I want to find the pressure at which GaCuAg5Sn (Pmm2) has a volume per atom of 17.84 Å³, to within 0.07 Å³. The runs use revPBE in SIESTA 5.4.2. Runs are possible only at the following settings: 0, 2.5, 5 and 7.5 GPa.

Starting at 7.5 GPa, the calculation gives 17.02 Å³. The value so far is too low. Since pressure lowers the volume per atom, the next run moves to 2.5 GPa, which gives 17.85 Å³. This meets the target of 17.84 Å³ within the tolerance, which ends the search.